**Finding the share of Se replaced by S that gives PtSe2 (CdI2 type) a chosen volume per atom**

Calculations with rev-vdW-DF2 in VASP 6.6.1 are used to find out at which share of Se replaced by S the volume per atom of PtSe2 (CdI2 type) equals 20.1 Å³, within 0.1 Å³. Only the following settings are available for runs: 0, 25, 50, 75 and 100 %.

The first run, at 100 %, gives 18.1 Å³. An initial calculation at the limit of the range gave a value below the target. Only settings in one direction are therefore left, and 75 % follows with 18.9 Å³. We moved in the right direction, but not far enough. The next run, at 50 %, gives 19.2 Å³. Not far enough yet. The next setting along the same direction is 25 %, and it gives 20.1 Å³. This is within the tolerance, so 25 % is our answer, with a value of 20.1 Å³ after four runs.

The runs discussed so far are summarised below, in the sequence in which they were performed.

\begin{tabular}{lr}
\hline
share replaced (\%) & volume per atom (Å³) \\
\hline
100 & 18.1 \\
75 & 18.9 \\
50 & 19.2 \\
25 & 20.1 \\
\hline
\end{tabular}